Calculations with SevenNet-0 in SevenNet 0.13.0 were used to determine the strain along [001] under uniaxial stress for which ZnSnP2 (I-42d) reaches a mean nearest-neighbour distance of 2.444 Å, within 0.001 Å. The available runs are restricted to -3, -1.5, 0, +1.5 and +3 %, and intermediate settings were not computed.

The search began at 0 %, where the value is 2.441 Å.

The value so far is too low, and since stretching a crystal usually moves its atoms apart, the next run moved to +1.5 %, which gave 2.444 Å.

The target, 2.444 Å, is thus reached within the tolerance after two runs, and the search ends.